At which biaxial strain in the (0001) plane does Si7Ge (R3m) attain a strain normal to the plane of 0.37 % within 0.07 %? I address this question with PBEsol in Quantum ESPRESSO. I could only run calculations at -1.6, -0.8, +0.8 and +1.6 %, so the answer is restricted to these settings.

A first calculation at -1.6 % results in 0.74 %. At this point my result was too high. It is known that a crystal that is stretched in a plane usually gets thinner across it, so the next setting I chose was -0.8 %, and it yielded 0.37 %. This is close enough to 0.37 % to meet the tolerance, and I stopped there.